Using PBE in the unnamed plane-wave code, we determined the thickness of a film with (010) faces required for the minimum direct gap of LiInSe2 (Pna2_1) to equal 1.73 eV within 0.02 eV. Runs are available at 4.3, 8.6, 12.8 and 17.1 Å and at no other settings.

We began at 4.3 Å, which yielded 2.25 eV.

An extreme setting was used for the first run, and its value exceeded the target. The remaining candidates therefore all lay to one side of it. Moving to 8.6 Å gave 1.85 eV.

As the shift was in the right sense but too small, the search continued to 12.8 Å, where the value was 1.79 eV.

The change was in the correct direction but insufficient, and we therefore proceeded to 17.1 Å, which yielded 1.73 eV.

The result is within the tolerance, and no further runs were needed. In total the search took four runs.